**Worked exercise: searching crystals that contain hydrogen for a given minimum direct gap**

Problem: among 9 crystals that contain hydrogen, find one with a minimum direct gap within 0.200 eV of 8.635 eV. Method: mBJ, in VASP, calculating one candidate after another. A relaxation with r2SCAN preceded these calculations and provided the crystal structures. To guide the search, we use the mean atomic mass of each candidate, which is already available:

| candidate | structure | mean atomic mass (u) |
|---|---|---|
| GaHO2 | Pmn2_1 | 25.7 |
| GePbH2O4 | I-42d | 43.2 |
| HgSnH2O4 | Pmc2_1 | 48.2 |
| GaInH6N2F6 | Cm | 20.8 |
| Y2H2C | I-4m2 | 38.4 |
| Zn2PHSe5 | P-1 | 62.0 |
| Na2H3CO4F | P2_1/m | 13.1 |
| YHO2 | Pmn2_1 | 30.5 |
| Lu2H2C | I-4m2 | 72.8 |

Among crystals that contain hydrogen, a higher mean atomic mass mostly goes with a smaller minimum direct gap, according to earlier results. This helps us choose the next candidate.

We start with YHO2. The calculation gives 6.659 eV. We are below the target, so we move to Na2H3CO4F, with a lower mean atomic mass of 13.1 u. Its result is 8.546 eV. The result fits the target of 8.635 eV, so this is the crystal we wanted. In all, the search took two runs.